Search for a target density among crystals that contain boron

The aim was to find which of 9 crystals that contain boron has a density of 7.66 g/cm³, within 0.30 g/cm³. Candidates were calculated one after another using r2SCAN+SOC in the unnamed plane-wave code.

The mean atomic mass of each candidate is already known and is listed below.

\begin{tabular}{lrr}
\hline
candidate & structure & mean atomic mass (u) \\
\hline
InGeB & P6\_3/mmc & 66 \\
Ge2B13 & R-3m & 19 \\
RuB2 & P6\_3/mmc & 41 \\
WB3 & R-3m & 54 \\
SiB4 & R-3m & 14 \\
K2ScBO4 & F-43m & 25 \\
IrB2 & P6\_3/mmc & 71 \\
B2PN & P3m1 & 17 \\
B6Sb2PN3 & P31m & 32 \\
\hline
\end{tabular}

Earlier results for crystals that contain boron show that those with a higher mean atomic mass mostly have a higher density. This trend guides the choice of candidates.

The first calculation, for WB3, gave 9.83 g/cm³.

With the result above the target, we turned to RuB2, whose mean atomic mass of 41 u is lower. It yielded 7.66 g/cm³.

It is therefore the crystal that was looked for. The search required two runs.